At which strain along [0001] under uniaxial stress does the uniaxial stress of In7As2P5 (R3m) come to −0.805 GPa? The tolerance is 0.200 GPa. Runs are done with GFN1-xTB in tblite 0.8.0. The choice is limited to -2.4, -1.2, +1.2 and +2.4 %. Runs at other settings are not possible.

Starting point: −2.4 %. Result: −1.790 GPa. Current value: too low. Since more stretching needs more tensile stress, the search moves toward −1.2 %. The run at −1.2 % gives −0.914 GPa. This is within the tolerance. The search ends here.